# Which strain along [010] under uniaxial stress brings KScCd2F8 (Cm) to the wanted uniaxial stress?

The task is to find the strain along [010] under uniaxial stress that brings the uniaxial stress of KScCd2F8 (Cm) to 1.1 GPa, within 0.1 GPa. Calculations with MACE-MPA-0 in MACE 0.3.16 answer it. We restrict the search to -1.5, -0.75, +0.75 and +1.5 %, since the setup allows runs at these settings only.

The first run, at +0.75 %, gives 0.6 GPa.

The result so far is too low. Since more stretching needs more tensile stress, the search moves to +1.5 %, which gives 1.1 GPa.

The value is close enough to 1.1 GPa, so no further runs follow.